### MoTe2 (single layer): setting the work function by biaxial strain in its plane

The task is to find the biaxial strain in its plane at which the work function of MoTe2 (single layer) reaches 4.485 eV, within 0.009 eV. We answer this with PBEsol calculations in GPAW. Runs can only be done at the following settings: -1.6, -0.8, 0, +0.8 and +1.6 %.

The first run, at 0 %, gives 4.529 eV. We are above the target and do not yet know which way to go, so we also run at -0.8 %. That gives 4.482 eV. This value is close enough to the target, and we stop after two runs.